We look for the pressure at which SnPBr (P3m1) has a band gap of 0.851 eV, within 0.010 eV, using r2SCAN+rVV10 in VASP. Only the settings 0, 0.5, 1 and 2 GPa are available for runs.

The first run, at 1 GPa, gives 0.726 eV. We are below the target and cannot yet tell which way to move, so we run at 0.5 GPa. The result is 0.786 eV.

A straight line through the last two runs reaches the target at about -0.04 GPa. The nearest available setting is 0 GPa, which gives 0.855 eV. That is close enough to the target of 0.851 eV, and the search stops.

The runs described above are listed here in the sequence in which they were done.

| pressure (GPa) | band gap (eV) |
|---|---|
| 1 | 0.726 |
| 0.5 | 0.786 |
| 0 | 0.855 |